**Tuning the change in volume per atom of ZrNb5N6 (Cmmm) by pressure**

The aim is to find the pressure that brings the change in volume per atom of ZrNb5N6 (Cmmm) to −3.6 %, to within 0.1 %. Each run is a calculation with r2SCAN in VASP. Calculations are available only at 3, 6, 9 and 12 GPa.

Starting at 6 GPa, the result is −1.9 %. The result lies above the target. Since one run cannot show the direction, a second one is made at 9 GPa. It yields −2.8 %. On a straight line through the last two runs, the target falls at roughly 11.7 GPa. The next run is therefore at 12 GPa, which gives −3.6 %. Since the value is now within the tolerance, no further runs are needed. The search took three runs in all.